Target: an ionisation energy of 5.01 eV, within 0.10 eV. The candidates are 14 films with (110) faces. We run PBE calculations in SIESTA 5.4.2, one crystal after another. We already have mean nearest-neighbour distances for all candidates from earlier calculations. They are listed below.

```
candidate       crystal structure                     film  mean nearest-neighbour distance (Å)
SiO2(110)                       –   12 Å, O at the surface                               1.7405
ZnSnSbAs(110)                   –   9 Å, As at the surface                               2.6179
In2Si2O7(110)                C2/m                   10.5 Å                               1.7495
InN(110)              zinc blende                    7.1 Å                               2.1502
SrCl2(110)               fluorite                   17.1 Å                               2.9997
InP(110)              zinc blende                    8.4 Å                               2.5741
GaSb(110)                       –  13 Å, Sb at the surface                               2.6920
In5Sb2As3(110)                  –  11 Å, Sb at the surface                               2.6785
HfSnS4(110)                     –    8 Å, S at the surface                               2.4790
BaWO4(110)               I4_1/amd                   11.3 Å                               1.9468
ZrO2(110)                I4_1/amd                    4.2 Å                               1.9819
Ti4SeO7(110)                    –  13 Å, Se at the surface                               1.9603
Cs2SiF6(110)                Fm-3m                    6.3 Å                               2.0232
GaCuSe2(110)                I-42d                    6.0 Å                               2.4241
```

We pick candidates using earlier results for films with (110) faces. In that group, a larger mean nearest-neighbour distance mostly means a lower ionisation energy. For BaWO4(110), the first candidate, we get 6.61 eV. Too high. We move to a larger mean nearest-neighbour distance and try HfSnS4(110) (2.4790 Å). The result is 6.08 eV. Above target. The next choice is GaSb(110), with a larger mean nearest-neighbour distance of 2.6920 Å. Its result is 4.33 eV. Drawing a straight line through the last two results gives a mean nearest-neighbour distance of about 2.6092 Å. We pick ZnSnSbAs(110), whose mean nearest-neighbour distance of 2.6179 Å is closest. It gives 4.59 eV. The result is below the target. The next candidate should have a smaller mean nearest-neighbour distance. We take InP(110), whose mean nearest-neighbour distance is 2.5741 Å, and get 5.11 eV. The result is close enough to the target. So this crystal is the one we wanted.